## Candidate search by ionisation energy across films with (11-20) faces

Target: an ionisation energy of 6.962 eV, within 0.090 eV, among 15 films with (11-20) faces. Each candidate is calculated in turn with HSE06 in VASP. Relaxation of the crystal structures had been carried out with PBEsol beforehand. Earlier calculations give the band gap for every candidate, as listed below.

```
candidate         crystal structure             film  band gap (eV)
ScZnAlO4(11-20)                 R3m            8.0 Å          4.765
AlBN2(11-20)                   P3m1            5.7 Å          3.501
Al3GaSb4(11-20)                 R3m           10.9 Å          1.042
GeS(11-20)                      R3m           22.6 Å          0.911
BN(11-20)                  wurtzite            6.4 Å          5.034
BiP(11-20)                      R3m           12.2 Å          0.480
Al3Sb2As(11-20)                P3m1           10.6 Å          1.124
Al2TeC(11-20)                   R3m            7.3 Å          1.489
Al4AsP3(11-20)                  R3m            5.9 Å          0.958
SnC(11-20)                 wurtzite  7.1 Å, H-capped          3.600
Ge4SnTe4S(11-20)                R3m            6.3 Å          0.763
SiGe(11-20)                wurtzite  7.8 Å, H-capped          2.363
MgZnO2(11-20)                  P3m1            4.9 Å          3.858
Zn2TeSe(11-20)                 P3m1            8.3 Å          2.902
Na3I2Br(11-20)                P-6m2            6.5 Å          4.501
```

For films with (11-20) faces, earlier results link a larger band gap to a higher ionisation energy in most cases. The choice of candidates follows that trend. A first calculation for BiP(11-20) returns 4.805 eV. Too low. Moving to a larger band gap, the next candidate is ScZnAlO4(11-20) (4.765 eV), which gives 6.992 eV. This is the crystal the search was looking for, so it ends here.